Control of the band gap of Si3GeSn2N8 (Pm) by share of Si replaced by C

At which share of Si replaced by C does the band gap of Si3GeSn2N8 (Pm) reach 2.566 eV, within 0.070 eV? We answer this with LAK calculations in VASP. Before these calculations, each structure was relaxed with PBE. The accessible settings are restricted to 0, 33.3, 66.7 and 100 %.

Starting at 33.3 % gives 1.546 eV. Since the result is too low and a single run fixes no direction, 66.7 % is tried next and gives 1.432 eV.

The step went the wrong way, so 0 %, on the other side, follows. It gives 2.546 eV. This meets the target of 2.566 eV within tolerance, ending the search after three runs.